Which of 12 crystals with the zinc-blende structure has an elastic constant C11 of 55.7 GPa, within 6.0 GPa? To answer this, we calculate the elastic constant C11 with PBEsol in Quantum ESPRESSO 7.5, one candidate at a time.

Earlier calculations already give the mean nearest-neighbour distance of each candidate, as listed in the table below.

```
candidate	mean nearest-neighbour distance (Å)
GaAs	2.4519
AgTe	2.6868
AlSb	2.6654
ZrC	2.1842
TiC	2.0288
BeSe	2.2210
AgCl	2.5496
AuI	2.7577
AgI	2.7927
HfC	2.1716
LiCl	2.3556
LiBr	2.5143
```

Earlier results for crystals with the zinc-blende structure show that those with a larger mean nearest-neighbour distance mostly have a lower elastic constant C11, and this guides the choice of candidates.

1. For the first candidate, HfC, the elastic constant C11 is 170.3 GPa.
2. This is too high, so a crystal with a larger mean nearest-neighbour distance comes next: AlSb, with 2.6654 Å. It gives 81.5 GPa.
3. This is above the target. A larger mean nearest-neighbour distance should help. AuI has a mean nearest-neighbour distance of 2.7577 Å, and its result is 51.8 GPa.

This matches the target within the tolerance, so this crystal is the one we were looking for.